**Finding the strain along [11-20] under uniaxial stress that gives ZnGeN2 (P3m1) a chosen volume per atom**

Aim of this experiment: find the strain along [11-20] under uniaxial stress that brings the volume per atom of ZnGeN2 (P3m1) to 12.009 Å³ (tolerance 0.009 Å³). Method: PBE, as implemented in VASP. In this protocol, the allowed settings are fixed to 0, +0.8, +1.6 and +2.4 %. Intermediate settings cannot be run.

Run 1 is made at 0 %. Result: 11.987 Å³.

Known from physics: stretching a crystal usually gives it more volume. With the current value too low, the search moves to +0.8 % and obtains 12.030 Å³.

Between 0 % and +0.8 % there is no further setting to try. Their results bracket the target of 12.009 Å³, but neither lies within the tolerance, so the search stops here. We report +0.8 % as the closest, with 12.030 Å³, and note that a linear interpolation places the target at about +0.41 %.